# Finding the strain along [010] under uniaxial stress that gives MnCu3 (Cmmm) a chosen mean nearest-neighbour distance

We want to find the strain along [010] under uniaxial stress at which MnCu3 (Cmmm) has a mean nearest-neighbour distance of 2.580 Å, with a tolerance of 0.001 Å. To do this, we run SevenNet-0 calculations in SevenNet at several settings. The calculations can only be run at the following settings: -1.5, -0.75, 0, +0.75 and +1.5 %.

The first run, at -0.75 %, gives 2.573 Å.

The result so far is too low. Since stretching a crystal usually moves its atoms apart, the next setting should lie on the side that corrects this, so we ran +0.75 %, which gave 2.579 Å.

The value is within the tolerance, which completes the search after two runs.